Target: a mean nearest-neighbour distance of 2.6020 Å for Sc2Ni2Sn (P4/mbm), to within 0.0006 Å, by varying the strain along [001] under uniaxial stress. Calculations were done with PET-OMAD-S in UPET. We can carry out calculations at -1.5, -0.75, 0, +0.75 and +1.5 %, and at no other settings.

The first run, at -0.75 %, gives 2.6052 Å. The value is above the target. With only one point the direction is unclear, so a second run at +0.75 % was made, giving 2.5995 Å.

From the last two runs, a linear estimate gives roughly +0.09 %. The run at 0 %, the closest available, yields 2.6023 Å. Close enough to 2.6020 Å, so the search is complete.